### Screening crystals that contain lead by density

I look for a density of 10.3 g/cm³, within 0.2 g/cm³, among 14 crystals that contain lead. The calculations are done with PET-OMAD-S in UPET 0.3.1, one crystal at a time.

The table below lists the mean atomic mass of each candidate, which is already known.

```
candidate    structure  mean atomic mass (u)
PtPbTeSe        P4/mmm                   152
SnPb         rock salt                   163
Ge5Pb3              Cm                   123
Zr2AlRh4Pb        R-3m                   104
BaZrSnPbO6       F-43m                    65
LaPb3       Cu3Au type                   190
InRuPb            Imma                   141
SrYPb6           Fm-3m                   177
CaPb3Se4         Pm-3m                   122
LiBe2GePb       P4/nmm                    61
ZrSnPb2O6         I4mm                    72
MgPb2TeSe2        Immm                   121
Ge2SnPb2           R3m                   136
Li2AlPb         P4/mmm                    62
```

For crystals that contain lead, I know from earlier results that the density mostly rises with the mean atomic mass. Where I need a higher density, I pick a candidate whose mean atomic mass is higher. For ZrSnPb2O6, the first candidate, I find 8.5 g/cm³. Too low, then. I move to MgPb2TeSe2, whose mean atomic mass is higher at 121 u, and get 7.3 g/cm³. The result for MgPb2TeSe2 moved away from the target, against the rule of thumb, so the mean atomic mass is not all that matters. I carry on with the search. Since the value lies below the target, I choose a crystal with a higher mean atomic mass. This is LaPb3 (190 u), which gives 10.7 g/cm³. A straight line through the last two results puts the target at a mean atomic mass of about 182 u. Of the crystals left, SrYPb6 comes nearest, at 177 u, and it gives 10.2 g/cm³. That meets the target 10.3 g/cm³ within the tolerance, so the search ends with this crystal.